Among 12 crystals that contain antimony, one is sought whose band gap is 0.519 eV, within 0.030 eV. Each candidate is calculated in turn, using r2SCAN in the unnamed plane-wave code.

The following table gives the mean atomic mass of every candidate. This property is known in advance.

| candidate | mean atomic mass (u) |
|---|---|
| In2AuSb2 (Aea2) | 134.03 |
| InAu2Sb (P2_1/m) | 157.63 |
| TiSb2 (I4/mcm) | 97.13 |
| BaPtSb (P-6m2) | 151.39 |
| AlGaInSb3 (Cm) | 96.13 |
| Al6Sb3As2P (P3m1) | 59.00 |
| Al2GaSb2P (I-4m2) | 66.36 |
| AlGa2SbAs2 (Pm) | 73.01 |
| Al4Sb3N (Cm) | 60.90 |
| Na6BiSb (P-6m2) | 58.59 |
| AlGaIn2Sb4 (P-4m2) | 101.67 |
| KSnSb (P6_3mc) | 93.19 |

Earlier results for crystals that contain antimony show that those with a higher mean atomic mass mostly have a smaller band gap. This guides the choice.

The search starts with Al6Sb3As2P. It gives 0.816 eV.

The result is too high. The next candidate is KSnSb, with a higher mean atomic mass of 93.19 u. It gives 0.533 eV.

This crystal fits. Two runs were made in all.